# Setting the volume per atom of WC (WC type) by variation of biaxial strain in the (0001) plane

Target for this series: a volume per atom of 10.6 Å³ for WC (WC type), within 0.1 Å³, by adjusting the biaxial strain in the (0001) plane. Calculations are done with PET-OMAD-S in UPET. Calculations could be carried out only at the following settings: -1.5, 0, +1.5 and +3 %.

At 0 %, the result was 10.3 Å³.

It is known that stretching a crystal usually gives it more volume. As the present value is too low, the search moved to +3 %, which gave 10.8 Å³.

The last two results, joined by a straight line, indicate roughly +1.8 %. At +1.5 %, the closest setting, the result was 10.6 Å³.

This result falls within the accepted tolerance around the target of 10.6 Å³. No further setting was tested.